Which of 13 crystals that contain tungsten has a formation energy of -0.938 eV/atom, to within 0.100 eV/atom? The formation energy is calculated with r2SCAN in VASP 6.6.1, one candidate at a time. The table lists the mean atomic mass of each candidate, which is already known.

```
candidate	mean atomic mass (u)
W2B (I4/mcm)	126.2
ZrWN2 (P-6m2)	75.8
Ni8W (I4/mmm)	72.6
Li2WSnO6 (R3)	41.2
Ti2W5 (Fmmm)	145.0
HfWN (P31m)	125.4
NaInW2O8 (I-4)	52.8
HfWO4 (P2_1)	71.1
MgWN2 (P6_3/mmc)	59.0
TiNb2WO8 (Pm)	45.5
Al7Rh3WMo (P312)	64.8
Ti3WO8 (Cm)	38.0
WSiGe (P3_212)	94.9
```

Earlier results for crystals that contain tungsten show that those with a higher mean atomic mass mostly have a higher formation energy. This guides the choice here, though the rule is drawn from crystals that contain tungsten only.

The first candidate is W2B, with a formation energy of -0.257 eV/atom.

Since the value is too high, WSiGe is chosen for its lower mean atomic mass of 94.9 u. Its result is 0.027 eV/atom.

WSiGe does not follow the guide: its result is further off. Mean atomic mass alone does not decide the matter, and the search continues. Since the value is too high, HfWO4 is chosen for its lower mean atomic mass of 71.1 u. Its result is -2.785 eV/atom.

Joining the last two points with a straight line gives a mean atomic mass near 86.7 u. ZrWN2, with 75.8 u, is nearest among the rest and gives -0.894 eV/atom.

Having found the crystal that meets the target, the search stops after four runs.